The question is which of 8 films with (010) faces has a surface energy of 1.0 J/m², within 0.1 J/m². We calculate the surface energy for one candidate at a time, with r2SCAN in VASP.

The following table gives, for each candidate, the mean nearest-neighbour distance as found in earlier calculations.

```
candidate          crystal structure    film  mean nearest-neighbour distance (Å)
Al2GaInTe3Se(010)               Immm   8.8 Å                                 2.84
Ta2WMoSi8(010)                  Cmm2  12.0 Å                                 2.54
GaIn2Sb3(010)                   Imm2  13.5 Å                                 2.73
Si2SnN4(010)                  P2_1/m   4.6 Å                                 1.73
ZrNi(010)                       Cmcm  19.7 Å                                 2.63
SnPb4S5(010)                    Immm   8.7 Å                                 2.86
Al3SbPN(010)                      Cm   7.3 Å                                 2.07
Ta2NbCN2(010)                   Amm2   9.2 Å                                 2.05
```

Previous results for films with (010) faces suggest a rule we can use here: a larger mean nearest-neighbour distance mostly comes with a lower surface energy. We pick candidates accordingly.

The first calculation, for SnPb4S5(010), gives 0.3 J/m². The value falls short of the target. A candidate with a smaller mean nearest-neighbour distance is ZrNi(010) (2.63 Å), and its result is 1.7 J/m². From a linear estimate through the two most recent results, the target should lie at a mean nearest-neighbour distance of about 2.75 Å. The next candidate is GaIn2Sb3(010), with 2.73 Å, and it gives 0.5 J/m². At this point the protocol stops. The rule we followed, together with the results collected so far, places the mean nearest-neighbour distance of the wanted crystal between 2.63 Å and 2.73 Å. No candidate that remains untried has a mean nearest-neighbour distance in that interval. The nearest value we obtained was 0.5 J/m², for GaIn2Sb3(010).